### Finding the biaxial strain in the (001) plane that gives Fe2Ni (C2/m) the mean nearest-neighbour distance we want

Suppose we want the mean nearest-neighbour distance of Fe2Ni (C2/m) to be 2.434 Å, give or take 0.002 Å. What biaxial strain in the (001) plane is needed? Calculations with PBEsol, using the unnamed code, will tell us. We are limited to a fixed set of settings here, namely -1, -0.5, 0, +0.5 and +1 %, so no other values can be chosen.

At −1 %, the first run comes out at 2.423 Å.

So far the value is too low. Since stretching a crystal usually moves its atoms apart, the next setting to try is −0.5 %, which gives 2.435 Å.

This is near enough to 2.434 Å, so we stop after two runs.